For Si5Ge3Sn4 (Cm), the pressure is sought at which the lattice parameter a comes to 10.073 Å (within 0.020 Å). Calculations with PET-MAD-S 1.6 in UPET were used for this. It should be kept in mind that calculations are possible at 0, 2, 4, 6 and 8 GPa and at no other settings.

The initial run was done at 6 GPa and yields 9.875 Å. The value so far is too low. Since pressure usually shortens the lattice parameters, the next run uses 4 GPa, which gives 9.971 Å. A straight line through the last two runs reaches the target at about 1.9 GPa. The nearest available setting is 2 GPa, which gives 10.076 Å. The result is close enough to the target of 10.073 Å, and three runs were needed in total.

The table below lists every run mentioned above, in the sequence in which the runs were made.

| pressure (GPa) | a (Å) |
|---|---|
| 6 | 9.875 |
| 4 | 9.971 |
| 2 | 10.076 |